The uniaxial stress of Al3Sb2As (P3m1) is to be brought to -3.0 GPa, within 0.3 GPa, by adjusting the strain along [0001] under uniaxial stress. All runs use PET-OMAD-S in UPET. The admissible settings are limited to -3, -1.5, +1.5 and +3 %.

The search begins at -1.5 %, which gives -1.4 GPa. At this stage the result is too high. It is known that more stretching needs more tensile stress. The search therefore moves to -3 %, where the value is -2.8 GPa. The target is thereby reached within the tolerance, which ends the search after a total of two runs.